I looked for the biaxial strain in the (001) plane that gives Sc6AlHgC2 (P4/mmm) a density of states near the Fermi level of 0.67 states/eV per atom, allowing 0.01 states/eV per atom either way. The calculations use LDA (VWN) in FLEUR. The geometries come from an earlier relaxation with PBEsol. The available runs cover -2.25, -1.5, -0.75 and 0 % and nothing in between.

The run at 0 % comes out at 0.77 states/eV per atom. My first run used a setting at one end of the available range, and the value came out too high. That left only the settings on one side. I ran -0.75 % next, and it gave 0.73 states/eV per atom. The last step went the right way but not far enough, so I go further, to -1.5 %. It gives 0.70 states/eV per atom. By a linear estimate from the last two runs, the target lies near -2.25 %. I run the closest available setting, -2.25 %, and get 0.67 states/eV per atom. This result meets the target within the tolerance, and four runs were enough.